### Finding the biaxial strain in the (0001) plane that gives AlGaInN3 (P3m1) a chosen mean nearest-neighbour distance

At which biaxial strain in the (0001) plane does the mean nearest-neighbour distance of AlGaInN3 (P3m1) reach 1.983 Å, within 0.001 Å? Calculations with PBE in GPAW answer this. Calculations can be run only at the settings -1.5, -0.75, 0, +0.75 and +1.5 %, so the answer has to be taken from among these values.

A first run is made at +0.75 %. It gives 1.980 Å.

It is known that stretching a crystal usually moves its atoms apart. As the value obtained so far is too low, the search moves to +1.5 %, and the result there is 1.983 Å.

This is close enough to the target to fall within the tolerance, and the search finishes with two runs.